Runs with LDA in SIESTA are made on 9 crystals that contain nitrogen, one candidate at a time, to find one with an elastic constant C44 of 145.5 GPa to within 10.0 GPa. The table below gives the formation energy of every candidate, taken from earlier calculations.

| candidate | structure | formation energy (eV/atom) |
|---|---|---|
| InAlN2 | P3m1 | -1.031 |
| AlN | rock salt | -1.837 |
| TaN | NiAs type | -1.598 |
| ZrN | rock salt | -2.413 |
| Zr3CN | R3c | -1.343 |
| InN | zinc blende | -0.322 |
| CuTeCN | P6_3mc | 0.492 |
| ZrHf3N4 | Pm-3m | -2.438 |
| Pt2NCl | P-4m2 | -0.013 |

The choice is steered by earlier results for crystals that contain nitrogen, in which formation energy and elastic constant C44 mostly move in opposite directions, a higher formation energy going with a lower elastic constant C44.

A first run on InAlN2 returns an elastic constant C44 of 62.1 GPa. As the result is below the target, the next candidate should have a lower formation energy. AlN, at -1.837 eV/atom, comes out at 333.6 GPa. By a linear estimate the target sits at a formation energy of about -1.279 eV/atom, so the next candidate is Zr3CN, with -1.343 eV/atom, the nearest of those left. Result: 109.1 GPa. Linear estimate from the last two results: a formation energy of about -1.423 eV/atom. The closest remaining candidate is TaN, at -1.598 eV/atom, which gives 245.2 GPa. No match found over four runs. The search rule, taken with the results to date, points to a formation energy between -1.598 eV/atom and -1.343 eV/atom for the crystal we are after. None of the candidates not yet tried lies in that interval. The closest was Zr3CN, at 109.1 GPa.